## Target density of SnO2 (rutile): scan over biaxial strain in the (110) plane

The density of SnO2 (rutile) was to be brought to 6.692 g/cm³, within 0.020 g/cm³, by choice of the biaxial strain in the (110) plane. The runs used PBEsol in Quantum ESPRESSO. The set of settings was fixed in advance at 0, +1.2, +2.4 and +3.6 %, so runs could be made at these values only.

A first run at 0 % gave 6.815 g/cm³. The value so far was too high. Since stretching a crystal usually lowers its density, the next run used +2.4 %, which gave 6.556 g/cm³. A straight line through the last two runs reached the target at about +1.1 %. The nearest setting available, +1.2 %, gave 6.684 g/cm³. This was within the tolerance, and the search ended after three runs.